Target: a density of 4.360 g/cm³ (tolerance 0.010 g/cm³) for Al3InN4 (P3m1), to be reached by adjusting the biaxial strain in the (0001) plane. Method PBEsol, code VASP. The choice of setting is restricted to -2, -1, 0, +1 and +2 %.

At 0 %, the result is 4.487 g/cm³. Because stretching a crystal usually lowers its density, a value that is too high calls for a move toward +1 %. That run gives 4.425 g/cm³. A straight line through the last two runs reaches the target at about +2.0 %. The nearest available setting is +2 %, which gives 4.367 g/cm³. That meets the target of 4.360 g/cm³. Search complete.